# Controlling the density of Pd3Pt5Si8 (Pm) by strain along [001] under uniaxial stress

Calculations with PBEsol in VASP serve to find the strain along [001] under uniaxial stress that brings the density of Pd3Pt5Si8 (Pm) to 10.737 g/cm³, to within 0.006 g/cm³. Calculations are available only at -2, -1, 0, +1 and +2 %, so the answer must be chosen from these settings.

A first calculation at +1 % yields 10.644 g/cm³.

The value so far is too low. Since stretching a crystal usually lowers its density, the next run uses -1 %, which gives 10.706 g/cm³.

A straight line through the two latest results gives about -2.0 % for the target. The nearest available setting, -2 %, yields 10.736 g/cm³.

With this result inside the tolerance, the search stops.